The aim is a band gap of 2.5 eV (within 0.2 eV) among 10 crystals that contain lanthanum. HSE03 calculations in VASP 6.6.1 treat one candidate at a time. Crystal structures were relaxed beforehand with PBE.

For every candidate, mean atomic mass is known in advance:

| candidate | mean atomic mass (u) |
|---|---|
| La2YAlO6 (Pm) | 48.97 |
| La2AsN (P4/mmm) | 91.69 |
| La3Ti2N3O4 (Immm) | 51.54 |
| La4S3N2 (Pnnm) | 75.54 |
| LaAlO3 (cubic perovskite) | 42.78 |
| LaFeS3 (cubic perovskite) | 58.19 |
| La2LuYO6 (Pm) | 63.77 |
| LaSb (rock salt) | 130.34 |
| La2CdS4 (I-42d) | 74.07 |
| LaYO3 (P3m1) | 55.16 |

Within crystals that contain lanthanum, previous results link a higher mean atomic mass mostly to a smaller band gap. The next candidate is chosen with this in mind. Starting with LaAlO3 yields 4.6 eV. Since the value is too high, La2LuYO6 is tried next, having a higher mean atomic mass of 63.77 u. It yields 5.2 eV. With La2LuYO6, the rule of thumb based on mean atomic mass fails, and the result moves away from the target. The search continues. A higher mean atomic mass is needed, and La2AsN (91.69 u) is calculated next, returning 0.0 eV. Next comes La4S3N2, whose mean atomic mass of 75.54 u is closest to the linear estimate of 78.27 u. Its result is 1.8 eV. A straight line through the last two results puts the target at a mean atomic mass of about 69.26 u. Closest among those left is La2CdS4 (74.07 u), which gives 2.5 eV. The result matches the target of 2.5 eV, so this crystal is the one sought.